The aim here is to find the biaxial strain in the (001) plane at which KSc3VP4 (P-43m) has an in-plane stress of -1.518 GPa, to within 0.100 GPa. The runs were done with PBEsol in SIESTA 5.4.2. Bear in mind that we can only look at -2.4, -1.2, +1.2 and +2.4 %, since those are the settings for which runs can be done here.

Starting from +1.2 %, the first result is 0.669 GPa. The value so far is too high. Since more stretching needs more tensile stress, the next setting to try is -1.2 %, which gives -0.735 GPa. From the last two runs, a linear estimate places the target at about -2.5 %. At -2.4 %, the closest available setting, the result is -1.456 GPa. That meets the target within the tolerance, which ends the search after three runs.